The question to be answered is at which biaxial strain in the (0001) plane the volume per atom of Na2TiMoO6 (R3) reaches 10.86 Å³, within 0.04 Å³. It is answered by calculations with LDA in CP2K 2026.2. Calculations can be carried out at the following settings only: -3, -1.5, 0, +1.5 and +3 %.

A first run is made at +1.5 %, and a value of 11.08 Å³ is obtained.

The next setting is fixed by the observation that stretching a crystal usually gives it more volume. As the present value is too high, the run is made at -1.5 %. It gives 10.64 Å³.

From a linear estimate based on the last two results, the target should be reached near 0.0 %. The run is therefore made at 0 %, the closest setting available, and 10.85 Å³ is obtained.

The required value, 10.86 Å³, is reproduced within the tolerance, and the search is concluded.